## Searching over the pressure for a target Young's modulus in LuNiSb (half-Heusler)

This section shows how the pressure needed for a Young's modulus of 186.32 GPa in LuNiSb (half-Heusler) can be found by calculation. We accept a deviation of 2.00 GPa and use PBEsol in VASP 6.6.1. The available settings are limited to 0, 2, 4 and 8 GPa, and the answer must be sought among these.

We begin at 0 GPa and obtain 167.79 GPa. With the first run at an end of the range and its result too low, the remaining candidates lie on one side. 4 GPa is run next and gives 185.70 GPa. Since this value is close enough to the target of 186.32 GPa, the search is complete. It took two runs.